What we want is the biaxial strain in the (0001) plane at which ZnInNiBi (P3m1) has a density of 9.18 g/cm³, give or take 0.01 g/cm³. To find it, we run PET-MAD-S 1.6 calculations in UPET. Before guessing, remember that the setting can only be 0, +0.5, +1 and +1.5 %, because those are the runs we are able to do.

Our first run is at +0.5 %, and it returns 9.12 g/cm³.
We are too low at this point. The physics helps here: stretching a crystal usually lowers its density. So we move to 0 %, and that gives 9.18 g/cm³.
Close enough to 9.18 g/cm³, and the search ends after two runs.